Question: at which pressure does the volume per atom of ZnCuSn2O6 (R3) reach 10.848 Å³, within 0.050 Å³? Calculations with PBE in VASP are used to answer it. The available settings are restricted to 0, 4, 8 and 16 GPa.

The first run, at 0 GPa, gives 11.855 Å³. 8 GPa is chosen next because the value so far is too high and pressure lowers the volume per atom. It gives 11.276 Å³. The last two runs define a straight line that meets the target at about 13.9 GPa. At 16 GPa, the nearest setting available, the result is 10.822 Å³. The result matches 10.848 Å³ within the tolerance. The search ends here.

The following table records each run in the sequence in which it was performed.

| pressure (GPa) | volume per atom (Å³) |
|---|---|
| 0 | 11.855 |
| 8 | 11.276 |
| 16 | 10.822 |